The question here is what strain along [1-100] under uniaxial stress brings the mean nearest-neighbour distance of MgZnO2 (P-6m2) to 2.004 Å, within 0.001 Å. Runs with PBEsol in Quantum ESPRESSO are used to find it. The settings covered by the runs are -2, -1, 0, +1 and +2 %. No other settings can be checked with this data.

The first run, at -2 %, gives 1.997 Å. The current value is too low, and stretching a crystal usually moves its atoms apart. The search therefore moves to 0 %, which gives 2.004 Å. Since this falls within the tolerance, the search is complete.